At what pressure is the volume per atom of TaSbO5 (I4mm) equal to 18.6 Å³, within 0.1 Å³? We answer with PBEsol runs in VASP. The search is restricted to 0, 3, 6 and 9 GPa, since no other settings can be run.

Start at 3 GPa: the result is 18.1 Å³.

So far the result is too low, and pressure lowers the volume per atom. This points to 0 GPa, which gives 18.6 Å³. This matches 18.6 Å³ within the tolerance, which ends the search.